We seek, among 14 crystals of space group Pa-3, a crystal whose formation energy is -0.8408 eV/atom to within 0.0500 eV/atom. Each candidate is calculated in turn using MACE-MPA-0 in MACE. Values of volume per atom for the candidates, known from earlier calculations, are given in the table.

```
candidate  volume per atom (Å³)
InAs                      27.20
PdSe2                     20.42
PdAs2                     18.76
AlAs                      21.82
AuSb2                     25.99
RuSe2                     18.18
VS2                       16.09
SnS2O6                    15.55
MnS2                      13.68
PtP2                      15.95
SiP2                      15.81
TiO2                       9.81
NbAs2                     21.80
SnSe2O6                   16.42
```

The choice is guided by a trend seen in earlier results for crystals of space group Pa-3: a larger volume per atom mostly comes with a higher formation energy.

We begin with SnS2O6 and obtain -1.4379 eV/atom. The result is below target, so a larger volume per atom is called for. PdAs2 has 18.76 Å³ and comes out at -0.3240 eV/atom. A linear estimate based on the last two runs points to a volume per atom of about 17.27 Å³. SnSe2O6, at 16.42 Å³, is the nearest remaining choice and gives -1.2179 eV/atom. Linear estimate from the last two points: a volume per atom of about 17.41 Å³. The closest remaining candidate is RuSe2, at 18.18 Å³, which gives -0.4298 eV/atom. The search for a crystal with -0.8408 eV/atom ends without a match. The rule and the results so far place the required volume per atom between 16.42 Å³ and 18.18 Å³. No untried candidate has volume per atom in this range. The closest of the computed values was that of SnSe2O6, namely -1.2179 eV/atom.